We determine, through calculations with PBEsol in ABINIT, the biaxial strain in the (001) plane at which the band gap of LuScSi2O7 (C2) equals 4.45 eV within 0.02 eV. Because the runs could be performed only at -3, -1.5, 0, +1.5 and +3 %, the search for the wanted value is restricted to these settings.

At 0 %, the initial run gives 4.73 eV.

Since the value is too high and one point gives no direction, we try +1.5 % next, which yields 4.66 eV.

Continuing in the same direction, a run at +3 % gives 4.46 eV, since the last step had not gone far enough.

This meets the target of 4.45 eV within the tolerance, and the search stops.